The task was to find the biaxial strain in the (001) plane at which the band gap of TaNb2AsO10 (Pm) reached 3.389 eV, within 0.007 eV. This was answered with calculations using HSE06@PBE in GPAW. Structural relaxation had been carried out earlier with r2SCAN, and the relaxed structures were used as given. Runs could be carried out only at -2.25, -1.5, -0.75 and 0 %.

The first run, at 0 %, gave 3.309 eV. The opening run sat at one end of the range of settings, and its result was too low. That left settings on one side only, and the run at -0.75 % that followed gave 3.341 eV. Since the last step had not gone far enough, the next run was at -1.5 %. The result was 3.390 eV. This met the requirement, and no further runs were made. From interpolation between the runs, the setting for exactly 3.389 eV was estimated at about -1.485 %.